Selecting from single layers that contain selenium by effective electron mass

Among 10 single layers that contain selenium, one with an effective electron mass of 0.427 mₑ, within 0.010 mₑ, is sought. The effective electron mass is obtained with GLLB-SC in GPAW 26.7.0, one candidate per run. All structures had previously been relaxed with r2SCAN. Earlier calculations give the band gap for every candidate, as shown in the following table.

```
candidate,band gap (eV)
HfPtSe3S,1.0
In4Se3S,2.7
GaInSe2,2.6
W2SeS3,2.3
WMoTeSe3,1.9
PtTeSe,1.3
Al8Te4SeS3,2.3
PtSnSe3S,1.5
W3MoSe6S2,2.1
Ga8TeSe3S4,3.1
```

The candidates are single layers that contain selenium. For such single layers that contain selenium, earlier results link a larger band gap with a smaller effective electron mass in most cases. The choice relies on this link. Ga8TeSe3S4 is calculated first and gives 0.347 mₑ. Below target. Next is In4Se3S, chosen for its smaller band gap (2.7 eV), with the result 0.225 mₑ. Contrary to the expected trend, In4Se3S moved the value away from the target. The band gap is therefore not the only factor, and the search goes on. Since the value is below the target, a crystal with a smaller band gap is chosen next. This is W3MoSe6S2 (2.1 eV), which gives 0.367 mₑ. Joining the two most recent results by a straight line indicates a band gap of about 1.8 eV. Among those left, WMoTeSe3 (1.9 eV) lies nearest and gives 0.426 mₑ. This is within the tolerance. The search ends after four runs with this crystal.